# Setting the strain along [010] under uniaxial stress for a given transverse strain of CoCuSiGe (Pm)

The transverse strain of CoCuSiGe (Pm) is to be brought to -0.3 %, within 0.1 %, by choice of the strain along [010] under uniaxial stress. Runs at several settings are calculated with PBEsol in GPAW 26.7.0. Only the settings -1.6, -0.8, +0.8 and +1.6 % can be used for the runs.

A starting run at -0.8 % yields 0.3 %. It is known that a crystal that is stretched in one direction usually shrinks across it. With the current value too high, the search was therefore moved to +0.8 %, which gave -0.3 %. With this, the target of -0.3 % is met within the tolerance, and the search is ended.